Finding the thickness of a film with (100) faces at which CoPd (Pmmn) reaches a chosen mean nearest-neighbour distance

Suppose we need CoPd (Pmmn) with a mean nearest-neighbour distance of 2.42 Å, within 0.01 Å. Which thickness of a film with (100) faces achieves this? Calculations with PET-OMat-S in UPET 0.3.1 will tell. Calculations are available only at the following settings: 5.3, 6.6, 7.9 and 9.2 Å.

The first run, at 9.2 Å, gives 2.46 Å.

Here the first result is too high, and it came from an extreme setting. That leaves settings on one side only. Taking 7.9 Å next, we obtain 2.45 Å.

That step went the right way but not far enough, so the next run is at 6.6 Å, further on. It gives 2.44 Å.

Continuing in the same direction to 5.3 Å gives 2.42 Å.

We have reached the target of 2.42 Å within the tolerance, so we stop.